# Finding the share of Ru replaced by Al that gives ScRu (CsCl type) a chosen Debye temperature

Which share of Ru replaced by Al brings the Debye temperature of ScRu (CsCl type) to 363.61 K, give or take 5.00 K? Runs with PBEsol in the unnamed plane-wave code settle it. The available runs cover 0, 25, 50 and 75 % and nothing in between.

A first run at 50 % returns 440.01 K. The value is above the target. One point gives no direction, so we try 75 % next and get 474.47 K. Since the result moved away from the target, the next run is at 0 %, on the opposite side. It returns 365.28 K. With the target reached within the tolerance, no further runs are needed. In total the search took three runs.